Searching crystals of four elements for a given band gap

Which of 13 crystals of four elements has a band gap of 2.60 eV, within 0.10 eV? The band gap was calculated for one candidate at a time with HSE06 in VASP. Structural relaxation was carried out beforehand with PBEsol, and the resulting structures were used without further change. The mean atomic mass is available for all candidates and is tabulated here.

| candidate | structure | mean atomic mass (u) |
|---|---|---|
| TaZnCdN3 | C2/m | 66.79 |
| Sr2NbRuO6 | P4/mcc | 46.52 |
| LaLuV2O8 | I-4m2 | 45.31 |
| MgGaInO4 | R3m | 38.98 |
| Ba3Sn2B6O16 | P-1 | 35.94 |
| Gd2AlGaO6 | R3 | 50.72 |
| LiAlCo4Se8 | F-43m | 64.39 |
| MgZn4SeS4 | R3m | 49.30 |
| Al2AgAuS4 | P222_1 | 60.88 |
| YScNb2O8 | P2 | 37.31 |
| MgZn3TeS3 | P3m1 | 55.53 |
| Zn4Te2SeS | Cm | 78.47 |
| Mg4Te2SeS | P3m1 | 57.93 |

Among crystals of four elements, a higher mean atomic mass has in earlier results mostly gone together with a smaller band gap, and the search makes use of this.

For MgZn4SeS4, the first candidate, the calculated band gap is 2.86 eV.

As the result exceeds the target, the search moves to a higher mean atomic mass. The next candidate, Gd2AlGaO6 (50.72 u), yields 5.68 eV.

The result for Gd2AlGaO6 does not follow the expected trend and moves away from the target. The mean atomic mass is therefore only a partial guide, and further candidates are considered. The next candidate is Zn4Te2SeS, selected for its higher mean atomic mass of 78.47 u, since the previous value was too high. Its result is 1.92 eV.

The next candidate is TaZnCdN3, selected for its lower mean atomic mass of 66.79 u, since the previous value was too low. Its result is 2.19 eV.

As the result falls short of the target, the search moves to a lower mean atomic mass. The next candidate, LiAlCo4Se8 (64.39 u), yields 1.17 eV.

Against the rule of thumb, LiAlCo4Se8 takes the result further from the target. This indicates that the mean atomic mass does not account for everything, and the search is continued. To raise the result, a candidate with a lower mean atomic mass is needed. Mg4Te2SeS, at 57.93 u, gives 2.61 eV.

Since the value is within the tolerance, this crystal is identified as the one sought, and no further candidates need to be examined.